A target density among crystals that contain beryllium

This section searches 14 crystals that contain beryllium for a density of 5.22 g/cm³, with a tolerance of 0.10 g/cm³. The calculations use PBE in VASP 6.6.1 and proceed candidate by candidate.

For each candidate, the mean atomic mass is known in advance, as listed below.

| candidate | mean atomic mass (u) |
|---|---|
| Be3CdS4 (I-42m) | 33.46 |
| Mg2BeS3 (P-3m1) | 25.63 |
| K2Be3Pd (P-3m1) | 35.28 |
| BeCdS4 (P4/m) | 41.61 |
| BeCd3Te4 (I4/mmm) | 107.08 |
| BePt (R-3m) | 102.05 |
| TiBe2 (fluorite) | 21.96 |
| Be3AgS4 (I-43m) | 32.89 |
| Be3Te4 (P-42m) | 76.78 |
| Be3CdTe4 (Pmn2_1) | 81.23 |
| Be2Cd2S (P4mm) | 54.98 |
| Be2GeN2 (P-4m2) | 23.73 |
| Sc2BeTe4 (P-6m2) | 87.05 |
| BeAl (P6/mmm) | 18.00 |

In earlier results for crystals that contain beryllium, the mean atomic mass and the density mostly rise together, so a higher mean atomic mass points to a higher density. This rule informs the choice. Starting with Be3Te4, we obtain 5.01 g/cm³. Too low a result points to a crystal with a higher mean atomic mass. The choice is Be3CdTe4, with 81.23 u. It yields 5.28 g/cm³. This value is close enough to the target of 5.22 g/cm³. The search among the crystals ends here.